### Matching a desired effective electron mass within a set of crystals that contain titanium

The question here is which of 11 crystals that contain titanium has an effective electron mass of 0.59 mₑ, to within 0.10 mₑ. I calculated the effective electron mass of the candidates one after another with r2SCAN+D3(BJ), using the unnamed plane-wave code.

The following table gives the previously calculated minimum direct gap for each candidate.

| candidate | minimum direct gap (eV) |
|---|---|
| Na2La2Ti3O10 (I4/mmm) | 2.710 |
| ZrHf2TiO8 (C222) | 3.444 |
| TiCd2SiO6 (Fm-3m) | 1.307 |
| Ca2TiSiO6 (Fm-3m) | 2.911 |
| ZrHf2TiO8 (I-4) | 4.054 |
| TiO2 (P6_222) | 4.030 |
| TiGeO4 (P6_3mc) | 4.878 |
| LaTi2AuO6 (P4/mmm) | 2.236 |
| TiGeTe6 (C2/m) | 0.505 |
| ZrHf2TiO8 (R3m) | 2.427 |
| TiSn3SeS7 (Cm) | 0.678 |

For crystals that contain titanium, previous results indicate that the effective electron mass is mostly larger when the minimum direct gap is larger. This guided my selection.

The search opened with TiO2, which yielded 1.21 mₑ. The value exceeds the target. I therefore chose a candidate with a smaller minimum direct gap, namely ZrHf2TiO8 (C222) (3.444 eV), and obtained 0.95 mₑ. Drawing a straight line through the two most recent points, I expect the target at a minimum direct gap of roughly 2.633 eV. I therefore calculated Na2La2Ti3O10, whose minimum direct gap of 2.710 eV is the closest left, and obtained 0.63 mₑ. With this result inside the tolerance, I identified this crystal as the one sought.